Calculations with r2SCAN in VASP are used to find the biaxial strain in the (100) plane at which the in-plane stress of Ca4HfN4 (P-1) comes to −3.52 GPa, within 0.30 GPa. The choice is limited to -2, -1, +1 and +2 %, since these are the only settings at which runs can be made.

A first run is made at +1 %. It gives 1.68 GPa. Here the value is too high, and more stretching needs more tensile stress. This points to −2 % as the next setting, which yields −3.33 GPa. The result lies within the tolerance, and the search stops here.